### Which of the crystals that contain silicon has the wanted maximum zone-centre phonon frequency without LO shift

The target is a maximum zone-centre phonon frequency without LO shift of 770.4 cm⁻¹, within 7.0 cm⁻¹. There are 16 crystals that contain silicon to choose from. Candidates are calculated one by one, using PET-OMat-S in UPET.

Earlier calculations give the mean nearest-neighbour distance of each candidate. The table lists them.

<table>
<tr><th>candidate</th><th>mean nearest-neighbour distance (Å)</th></tr>
<tr><td>Co2Pt2SiGe (P3m1)</td><td>2.384</td></tr>
<tr><td>TiNiSi2 (Pmmn)</td><td>2.383</td></tr>
<tr><td>Co2Pt2SiGe (P-6m2)</td><td>2.471</td></tr>
<tr><td>Pd3PtSi4 (Pm)</td><td>2.445</td></tr>
<tr><td>CaSi2 (P4_132)</td><td>2.615</td></tr>
<tr><td>Li2ZnSi3 (P3m1)</td><td>2.507</td></tr>
<tr><td>Si5Sn (C2/m)</td><td>2.398</td></tr>
<tr><td>Gd2SiGe (Amm2)</td><td>2.809</td></tr>
<tr><td>HfSiGe2 (P-4m2)</td><td>2.490</td></tr>
<tr><td>TiPdSi2 (Pmc2_1)</td><td>2.470</td></tr>
<tr><td>Si3Ge2Sn2C3 (R3m)</td><td>2.109</td></tr>
<tr><td>HfTi2V2Si3 (Pmmm)</td><td>2.593</td></tr>
<tr><td>Zr2Hf3Ti2Si5 (C2)</td><td>2.719</td></tr>
<tr><td>Si6GeSn (P-42m)</td><td>2.420</td></tr>
<tr><td>Co8Si7Ge (Pm)</td><td>2.288</td></tr>
<tr><td>ZrTi2NbSi4 (Pmm2)</td><td>2.624</td></tr>
</table>

Earlier results for crystals that contain silicon show a trend. Those with a larger mean nearest-neighbour distance mostly have a lower maximum zone-centre phonon frequency without LO shift. This guides the choice.

The first candidate is TiPdSi2. Its maximum zone-centre phonon frequency without LO shift comes out at 419.5 cm⁻¹.

That is too low. So the next crystal should have a smaller mean nearest-neighbour distance. The choice is Si3Ge2Sn2C3, with a mean nearest-neighbour distance of 2.109 Å. It gives 774.0 cm⁻¹.

This is the crystal we were looking for.